# Finding the strain along [110] under uniaxial stress that gives Ba2SnO4 (I4/mmm) a chosen density

For Ba2SnO4 (I4/mmm), I searched for the strain along [110] under uniaxial stress that gives a density of 6.676 g/cm³ within 0.006 g/cm³, using calculations with PET-OMAD-S in UPET. My calculations are limited to the settings -1, 0, +1 and +2 %.

I began with a run at 0 %, which gave 6.664 g/cm³. Because stretching a crystal usually lowers its density, and my value was too low, I tried -1 % next and obtained 6.696 g/cm³. I found no setting that works. The neighbouring settings -1 % and 0 % give results on either side of 6.676 g/cm³, yet both are outside the tolerance. Of the two, 0 % comes closest with 6.664 g/cm³, and a linear estimate puts the target at about -0.4 %.